### Finding the biaxial strain in the (0001) plane that gives ScInN2 (P3m1) a chosen static permittivity

The biaxial strain in the (0001) plane is adjusted until the static permittivity of ScInN2 (P3m1) lies within 0.1 of 12.8. Each run uses PBEsol as implemented in Quantum ESPRESSO 7.5. The available runs cover the settings -1.5, -0.75, 0, +0.75 and +1.5 %. No other setting can be run.

The initial setting is +0.75 %. It gives 13.4.

This value is too high. A single run does not show which way to go, so a second run is made at 0 %. It gives 13.1.

A linear estimate puts the target at roughly -0.75 %. The nearest setting, -0.75 %, gives 12.8.

This result lies within the tolerance, so the search ends here.